This search goes through 11 crystals that contain tin to find one with a transverse speed of sound of 1.87 km/s, within 0.09 km/s. Candidates are calculated one by one with PET-OMAD-S, using UPET. Below, the candidates are listed together with their mean atomic mass, which is known beforehand.

| candidate | mean atomic mass (u) |
|---|---|
| SnPbTe2 (P4/mmm) | 145.28 |
| Si2Ge2SnC (I-4m2) | 55.36 |
| HfSnTe4 (I-4) | 134.60 |
| Ge3Sn3N8 (P-6) | 49.01 |
| SnPb4S5 (Immm) | 110.78 |
| Si6SnC3 (Cm) | 32.33 |
| ZnSnSe2 (P4/mmm) | 85.51 |
| In3Ag3SnSb (Pm) | 113.57 |
| Sn4S5 (I4/m) | 70.57 |
| Cd4SnTe4Se (R3m) | 115.77 |
| SnC (wurtzite) | 65.36 |

Earlier results for crystals that contain tin show that those with a higher mean atomic mass mostly have a lower transverse speed of sound. This rule guides the choice of the next candidate.

The first candidate is Cd4SnTe4Se. Its transverse speed of sound comes out as 1.76 km/s.

The result is below the target. The next choice is a crystal with a lower mean atomic mass: SnPb4S5, at 110.78 u. It gives 1.87 km/s.

The value is within the tolerance. This crystal is therefore the one sought, and the search ends after two runs.